**Lattice parameter b of Sb2Se3 (Pnma) as a function of share of Sb replaced by As**

Sb2Se3 (Pnma): the share of Sb replaced by As that gives a lattice parameter b of 3.7632 Å within 0.0100 Å is sought. Each run uses rev-vdW-DF2 in VASP 6.6.1. The available settings are 0, 37.5, 62.5, 75 and 100 %, and no others can be run.

At 37.5 % the result is 3.9211 Å. Too high, and the direction is not yet known. Second run at 0 %: 4.0213 Å. A straight line through the last two runs reaches the target near 97 %. Nearest available setting 100 % gives 3.7617 Å. This result is close enough to 3.7632 Å, and the search ends.